Target for this series: a mean nearest-neighbour distance of 2.601 Å for Li4ZnIn2Co (R3m), within 0.003 Å, by adjusting the biaxial strain in the (10-10) plane. Calculations are done with CHGNet 0.3.0 in the chgnet package. No settings other than -1.6, -0.8, 0, +0.8 and +1.6 % could be computed in this series.

At 0 %, the result was 2.636 Å. The present result is too high, and because stretching a crystal usually moves its atoms apart, the appropriate side of the range is clear. The next run, at -0.8 %, returned 2.615 Å. A straight line through the last two runs reaches the target at about -1.33 %. The nearest available setting, -1.6 %, gave 2.600 Å. This result falls within the accepted tolerance around the target of 2.601 Å. No further setting was tested.